The question here is which pressure gives Mg2CdGe3O6 (Cm) a lattice parameter b of 3.03 Å, within 0.01 Å. It is answered by a series of PET-OMAD-S calculations in UPET. Calculations are available only at the settings 0, 3, 6 and 9 GPa.

Starting at 0 GPa, the calculation produces 3.08 Å. The value so far is too high. Since pressure usually shortens the lattice parameters, the next run used 6 GPa, which gave 2.98 Å. A linear estimate from the last two results places the target near 3.0 GPa. The closest setting that can be used is 3 GPa, and it yields 3.03 Å. That result is within the tolerance, and the search is complete after three runs.